**Strain along [001] under uniaxial stress needed for the target volume per atom of MgSiN2 (I-42d)**

This report tracks a search for the strain along [001] under uniaxial stress that brings the volume per atom of MgSiN2 (I-42d) to 10.560 Å³ within 0.004 Å³, using r2SCAN in the unnamed plane-wave code. At present, runs can be done only at -1.6, -0.8, 0, +0.8 and +1.6 %.

At +1.6 %, the first run gives 10.601 Å³. The value so far is too high. Since stretching a crystal usually gives it more volume, the next run used +0.8 %, which gave 10.581 Å³. By a straight line through the last two points, the target lies near -0.04 %. At 0 %, the closest available, the result is 10.561 Å³. The run at 0 % gives 10.561 Å³, which meets the target. The search ends after three runs.